Among 10 crystals of space group Amm2 that contain oxygen, a crystal with an effective electron mass of 0.5 mₑ, within 0.1 mₑ, was sought by calculating the effective electron mass of one candidate after another with PBE in CP2K. The atomic positions and cell shapes had been optimized beforehand with PBEsol. For each candidate, the band gap had already been calculated. These values are as follows.

```
candidate   band gap (eV)
CaHf2PbO6             3.2
KHf2BiO6              3.6
ScNbPb2O6             2.6
Sr2ScTaO6             1.5
KZr2BiO6              3.5
K3TaNbSbO9            2.2
KTi2BiO6              2.4
Sr2HfPbO6             1.0
Y3BiSeSO4             2.1
SrCa2Ti3O9            2.1
```

Among crystals of space group Amm2 that contain oxygen, a larger band gap has in earlier results mostly gone with a larger effective electron mass, which served as a guide in choosing the next candidate.

A calculation for KTi2BiO6, the first candidate, yields 1.4 mₑ. Since the value exceeds the target, the next candidate is Sr2HfPbO6, whose band gap is smaller at 1.0 eV. Its result is 0.2 mₑ. According to a linear estimate, the target corresponds to a band gap of about 1.4 eV. The candidate closest to this among those left is Sr2ScTaO6 (1.5 eV), with a result of 0.5 mₑ. Its result meets the target of 0.5 mₑ within the tolerance, which identifies it as the crystal sought.